The aim is to find the biaxial strain in the (0001) plane at which ZnCd3S4 (P3m1) has a density of 4.856 g/cm³, within 0.010 g/cm³. Method: LDA in VASP. The search is limited to -2.4, -1.2, 0, +1.2 and +2.4 %, as runs at other settings are not possible.

Starting at +1.2 % gives 4.796 g/cm³.

0 % comes next, because stretching a crystal usually lowers its density and the value so far is too low. It gives 4.862 g/cm³.

The result lies within the tolerance, so no further run is needed.